### Dependence of the mean nearest-neighbour distance of SiO2 (P6_222) on biaxial strain in the (0001) plane

Aim: to find the biaxial strain in the (0001) plane at which the mean nearest-neighbour distance of SiO2 (P6_222) reaches 1.6238 Å, within 0.0006 Å. Method: PBEsol calculations in VASP. The protocol allows calculations at 0, +1, +2 and +3 % and at no intermediate or further settings.

The first run is made at 0 % and gives 1.6169 Å.

The current result is too low. It is known that stretching a crystal usually moves its atoms apart, so the search moves to +1 %, where the value is 1.6196 Å.

The last two runs, joined by a straight line, place the target at about +2.6 %. At +3 %, the nearest setting available, the result is 1.6256 Å.

A straight line through the last two runs reaches the target at about +2.4 %. The nearest available setting is +2 %, which gives 1.6225 Å.

No setting meets the tolerance. The target of 1.6238 Å lies between the results for the neighbouring settings +2 % and +3 %, but neither result is close enough. The nearer is +2 %, with 1.6225 Å. A straight line between the two results reaches the target at about +2.4 %.

The following table lists the runs in full, in the order in which they were done.

| strain (%) | mean nearest-neighbour distance (Å) |
|---|---|
| 0 | 1.6169 |
| 1 | 1.6196 |
| 3 | 1.6256 |
| 2 | 1.6225 |